**A target minimum direct gap among crystals of space group I-4m2**

Among 9 crystals of space group I-4m2, the aim is to find a crystal with a minimum direct gap of 5.521 eV, within 0.200 eV. Each candidate is calculated in turn, using HSE06@PBE in GPAW. The structures used here were relaxed beforehand with PBE, a separate method from the one used for the properties.

Already known for every candidate, the mean atomic mass is given in the following table.

| candidate | mean atomic mass (u) |
|---|---|
| ZrHfGe2O8 | 45.2 |
| AlIn2P3 | 58.3 |
| CsAlH4 | 27.3 |
| Cd3Se2S | 87.9 |
| TaSi2BiO8 | 47.8 |
| AlIn2As3 | 80.2 |
| ZrSiO4 | 30.6 |
| Al3As2N | 40.8 |
| AlIn2N3 | 49.8 |

For crystals of space group I-4m2, a higher mean atomic mass has mostly been found together with a smaller minimum direct gap in earlier results. The search uses this to decide which candidate to calculate next.

For AlIn2As3, the first crystal calculated, the minimum direct gap is 0.769 eV. This is too low, so the next candidate should have a lower mean atomic mass. The choice is ZrSiO4, whose mean atomic mass is 30.6 u, and it gives 5.205 eV. Since the result lies below the target, a crystal with a lower mean atomic mass is taken next: CsAlH4, at 27.3 u, which gives 5.594 eV. The result matches the target of 5.521 eV within the tolerance, so the search stops with this crystal.